There are 14 crystals that contain vanadium to choose from. The aim is a bulk modulus of 58 GPa, within 7 GPa. Candidates are calculated one after the other with PET-OMat-S in UPET.

We begin with known results. Earlier calculations provide the volume per atom of each candidate, as listed below.

\begin{tabular}{lr}
\hline
candidate & volume per atom (Å³) \\
\hline
Hf2VC3 (C2/m) & 11.4 \\
NbVIr2O8 (Pmmm) & 11.2 \\
VPtSi (P-62m) & 14.5 \\
VN (WC type) & 8.6 \\
Nb5VCoRh (Pmm2) & 16.3 \\
V3CrTe6 (R-3) & 24.9 \\
Mg2VO3 (Immm) & 10.1 \\
VNiSi (half-Heusler) & 13.6 \\
VAlC2 (R-3m) & 9.3 \\
V4HCl (P-1) & 12.3 \\
TiVO4 (Pmc2\_1) & 16.8 \\
NbV3Si3Ge (Pm) & 14.4 \\
Sc5VN6 (P-3m1) & 11.0 \\
MgVPI (P4/mmm) & 21.5 \\
\hline
\end{tabular}

Among crystals that contain vanadium, a larger volume per atom mostly goes with a lower bulk modulus. We use this to guide the search. First, VPtSi is calculated. Its bulk modulus is 175 GPa. The result lies above the target. We therefore turn to a crystal with a larger volume per atom: MgVPI, at 21.5 Å³. Its value is 59 GPa. With this result the target is met. The search ends here.